At which biaxial strain in the (001) plane does Na4BrCl3 (Pm-3m) attain a density of 2.44 g/cm³, within a tolerance of 0.01 g/cm³? Calculations with PET-MAD-S 1.6 in UPET are used to answer this. Runs can be carried out at 0, +1.5, +3 and +4.5 % only.

A first calculation is carried out at 0 %. It gives 2.50 g/cm³. With the value too high, the relation that stretching a crystal usually lowers its density determines the side on which to continue. The run at +3 % returns 2.38 g/cm³. A linear estimate based on the last two results places the target near +1.5 %. The run is made at the closest available setting, +1.5 %, and yields 2.44 g/cm³. This result is within the tolerance, and the search ends after three runs.

The table below lists each of the runs described above in the sequence in which they were carried out.

<table>
<tr><th>strain (%)</th><th>density (g/cm³)</th></tr>
<tr><td>0</td><td>2.50</td></tr>
<tr><td>3</td><td>2.38</td></tr>
<tr><td>1.5</td><td>2.44</td></tr>
</table>